Picking one of the crystals of four elements by its mean nearest-neighbour distance

The task: among 14 crystals of four elements, find one whose mean nearest-neighbour distance is 2.651 Å, within 0.030 Å. We run PET-MAD-S 1.6 in UPET 0.3.1 for one crystal at a time. The mean atomic mass is already known for every candidate. Here it is:

```
candidate            mean atomic mass (u)
Nb3GeSnC3 (Pm)                       63.3
Hg4Te2SeS (Cm)                      146.1
Zr2HfTiN4 (Pmm2)                     58.1
AlIn3Cd2O8 (R-3m)                    51.7
AlCdS2Cl (P2/m)                      47.8
TiNbAlC (P-3m1)                      44.9
Hg2PbTe2Se (Cm)                     157.1
W2MoSiGe5 (C2)                       95.0
SrSe2C2N2 (C2/c)                     42.5
Ca4Si6BC (R3)                        29.3
GaInAu2O4 (C2/m)                     80.3
InAuPdPt (Pmm2)                     153.3
Zr2Pb2P3Cl3 (P-6m2)                  79.6
HfSi3Ge3C (Pmm2)                     61.6
```

Earlier results give us a rule of thumb for crystals of four elements. When the mean atomic mass is higher, the mean nearest-neighbour distance is mostly larger too. This guides which candidate we try.

First up is TiNbAlC, with a mean nearest-neighbour distance of 2.325 Å. This is too low, so we go to a crystal with a higher mean atomic mass. That is GaInAu2O4, with 80.3 u. Its result is 2.040 Å. For GaInAu2O4, the value went the wrong way. The rule of thumb did not hold here. The mean atomic mass is only part of the story, so we continue. We are below the target. So we look for a higher mean atomic mass. InAuPdPt, at 153.3 u, gives 2.826 Å. From the last two results, a straight line points to a mean atomic mass of roughly 137.0 u. We take Hg4Te2SeS, with 146.1 u, as the closest. It gives 2.668 Å. This is the crystal we were looking for.